My question here is simple: what biaxial strain in the (0001) plane brings the minimum direct gap of AlInAs2 (R3m) to 0.363 eV, give or take 0.006 eV? To find out, I ran PW91 calculations in SIESTA. Only the following settings could be computed: -1, 0, +1 and +2 %.

My first run, at 0 %, gives 0.335 eV. The value is below the target. With only one point I cannot yet tell the direction, so my second run is at −1 %, giving 0.365 eV. This is within the tolerance, so the search is over. An interpolation between the runs suggests that exactly 0.363 eV is reached near −0.93 %.